My goal was an electron affinity of 4.801 eV for SnSb2Te4 (single layer), within 0.020 eV, by adjusting the strain along the line at right angles to a shortest lattice vector under uniaxial stress. I did the calculations in GPAW 26.7.0 at the PBEsol level. Runs are possible only at 0, +1.5, +3 and +6 %.

I started at 0 % and got 4.304 eV. The value from my first run was too low, and that run had used the last setting available in that direction. That left one side only, so I tried +1.5 % and got 4.406 eV.

A straight line through the last two runs reaches the target at about +7.3 %. The nearest setting I could use was +6 %, and it gave 4.792 eV. Close enough to the target, so I stopped here.